Which of 13 crystals of three elements has a minimum direct gap of 1.1 eV, within 0.1 eV? Candidates were calculated one at a time with PBEsol in GPAW.

For each candidate the formation energy was known from earlier calculations, as listed in the following table.

| candidate | structure | formation energy (eV/atom) |
|---|---|---|
| Mg3CdO4 | C2/m | -2.2874 |
| TlPbI3 | cubic perovskite | -0.6316 |
| ZnGa2Se4 | Ama2 | -0.6042 |
| CsSrI3 | cubic perovskite | -1.8204 |
| ScTaO4 | Cmmm | -3.1985 |
| ZrSn3S8 | R-3m | -0.6810 |
| RbAgO | P4/nmm | -0.2294 |
| Cs2BrCl | R-3m | -1.9695 |
| ZnSn2F6 | Immm | -2.1641 |
| TiCoAs | half-Heusler | -0.8994 |
| KNaBr2 | P-3m1 | -1.7432 |
| K3SbS4 | I-43m | -0.9063 |
| Mg4ZrN4 | P-43m | -0.7891 |

For crystals of three elements, a higher formation energy had mostly gone with a smaller minimum direct gap in earlier results, and this was used to decide which candidate to try.

K3SbS4 came first and gave a minimum direct gap of 2.2 eV. Since the value exceeded the target, RbAgO, with its higher formation energy of -0.2294 eV/atom, was taken next, giving 0.7 eV. A linear estimate from the last two results pointed to a formation energy of about -0.4099 eV/atom. The nearest remaining candidate was ZnGa2Se4 (-0.6042 eV/atom), which gave 0.8 eV. This was too low, so a crystal with a lower formation energy came next: Mg4ZrN4, whose formation energy was -0.7891 eV/atom. It gave 2.8 eV. By a straight line through the last two points, the target lay at a formation energy of about -0.6319 eV/atom. Among the remaining candidates TlPbI3 was nearest (-0.6316 eV/atom) and gave 1.0 eV. The crystal sought had been found, after five runs.